For GaN (rock salt), I need the biaxial strain in the (001) plane that brings the maximum zone-centre phonon frequency without LO shift to 417.3 cm⁻¹, within 10.0 cm⁻¹. The runs use PBE in Quantum ESPRESSO 7.5. My choice is limited to -4.5, -3, -1.5 and 0 %.

First run, at 0 %: 213.4 cm⁻¹. Since the first run sat at an extreme setting and gave too low a value, only one direction is left to search. The next run used -3 %. It gave 351.6 cm⁻¹.

A straight line through the last two runs reaches the target at about -4.4 %. The nearest setting available is -4.5 %, which gives 413.0 cm⁻¹. That meets the target of 417.3 cm⁻¹, and I end the search.